## Tuning the lattice parameter b of Hf2WMoN4 (C2/m) by varying the pressure

The question was at which pressure Hf2WMoN4 (C2/m) would have a lattice parameter b of 2.907 Å, to within 0.001 Å. Calculations with PET-OMAD-S in UPET 0.3.1 were used to answer it. Because runs were possible at 0, 1.5, 3 and 4.5 GPa only, the search was restricted to this set of settings.

The first setting tried was 0 GPa, and the result was 2.925 Å.

At this point the value was too high. From physics, pressure usually shortens the lattice parameters. Following this, 1.5 GPa was run next and gave 2.918 Å.

A linear estimate from the last two runs put the target at about 3.9 GPa. The closest setting available was 4.5 GPa, and the run there gave 2.907 Å.

This result was close enough to the target of 2.907 Å, and the search was stopped after three runs.